### Target net spin moment per atom among crystals of space group P4mm that contain platinum

Which of 10 crystals of space group P4mm that contain platinum has a net spin moment per atom of 1.96 μB, within 0.05 μB? Net spin moment per atom is calculated for one candidate at a time with r2SCAN in VASP 6.6.1. The calculations use structures previously relaxed with PBEsol.

The table lists the density of states near the Fermi level of every candidate, taken from earlier calculations.

| candidate | DOS within 0.2 eV of the Fermi level (states/eV per atom) |
|---|---|
| MnCoPdPt | 0.647 |
| CoNi3Pt4 | 1.019 |
| MnFeNi3Pt3 | 0.517 |
| MnNi3Pt4 | 0.987 |
| Mn3CoNiPt | 0.236 |
| CdFePtPb | 0.702 |
| MnCo2Ni2Pt3 | 0.827 |
| Fe3NiPt | 0.638 |
| Fe5Co3NiPt | 0.569 |
| Ni3Pd2Pt3 | 0.941 |

Earlier results for crystals of space group P4mm that contain platinum show that those with a higher density of states near the Fermi level mostly have a smaller net spin moment per atom. This guides the choice of candidates.

1. The search starts with Fe5Co3NiPt, which gives 2.08 μB.
2. The value is too high. Fe3NiPt, whose density of states near the Fermi level is higher at 0.638 states/eV per atom, is calculated next and gives 1.95 μB.

Search complete: this crystal meets 1.96 μB.